**Band gap of crystals that contain zinc: selection of a candidate**

This section searches 9 crystals that contain zinc for a band gap of 2.83 eV, with a tolerance of 0.10 eV. The band gap of each candidate is computed in turn with VASP 6.6.1 at the G0W0@PBE level. Before the calculations, the structures were relaxed using PBE.

The following table gives the known mean atomic mass of every candidate.

```
candidate            mean atomic mass (u)
ZnCdTeSe (Pmm2)                     96.09
MgZnSiGeO6 (R3)                     28.64
ZnPb2S3 (P3m1)                      95.99
MgZnO2 (C2/m)                       30.42
ZnHF (half-Heusler)                 28.46
Zn3CdO4 (Cm)                        46.57
ZnCd2Te2Se (P3m1)                  104.06
Zn3CdO4 (P3m1)                      46.57
Zn2SiO4 (I4/mmm)                    31.83
```

Among crystals that contain zinc, a higher mean atomic mass has mostly gone together with a smaller band gap in earlier results, and the choice was made accordingly.

For the first candidate, MgZnO2, the result is 3.69 eV. The result is too high, so a crystal with a higher mean atomic mass is chosen next: Zn3CdO4 (Cm), with 46.57 u. It gives 1.05 eV. From the last two results, a linear estimate gives roughly 35.68 u for the mean atomic mass. The candidate left that comes nearest is Zn2SiO4 (31.83 u). It gives 2.79 eV. The search ends here, as this crystal fits the target. In total, three runs were made.